The question here is at which biaxial strain in the (001) plane the density of HfTi3C2N2 (Pmmm) reaches 7.371 g/cm³, within 0.010 g/cm³, and we answer it with MACE-MPA-0 calculations in MACE 0.3.16. Now, runs can be done at -1, -0.5, 0, +0.5 and +1 %, but not at any other setting.

First we try +1 %. That gives 7.316 g/cm³.

What we have so far is too low. Physics helps here: stretching a crystal usually lowers its density. Following that, the next setting is +0.5 %, and it gives 7.369 g/cm³. That is close enough, and with two runs made the search is finished.